Finding the pressure that gives InNi3CuAg (P-6m2) the wanted volume per atom

We want to find the pressure at which InNi3CuAg (P-6m2) has a volume per atom of 13.013 Å³, give or take 0.040 Å³. To find it, we run PET-OMat-S in UPET. We can only run the calculation at a fixed set of settings, namely 0, 2.5, 5 and 10 GPa.

At 0 GPa, the first calculation comes out at 13.858 Å³.

The value so far is too high. We know that pressure lowers the volume per atom, so the next setting should lie on the side that corrects this. That points to 5 GPa, which gives 13.386 Å³.

If we draw a straight line through the last two runs, it reaches the target at about 9.0 GPa. The nearest setting we can use is 10 GPa, and that gives 12.999 Å³.

Since this is within the tolerance of the target value, there is no need for another run.